Using CP2K with LDA, runs at several settings were made to find the pressure at which the lattice parameter a of MgAlGaSe4 (I-4) is 5.5352 Å, within 0.0100 Å. Only the settings 0, 1, 2 and 4 GPa were available for the runs.

Starting at 0 GPa, the calculation returns 5.6407 Å.

It is known that pressure usually shortens the lattice parameters. As the current value was too high, this pointed towards 1 GPa, and that run returned 5.5857 Å.

A straight line through the last two runs reaches the target at about 1.9 GPa, so the next run was made at the nearest available setting, 2 GPa, which gives 5.5366 Å.

Since this result lies within the tolerance, the search was complete after three runs.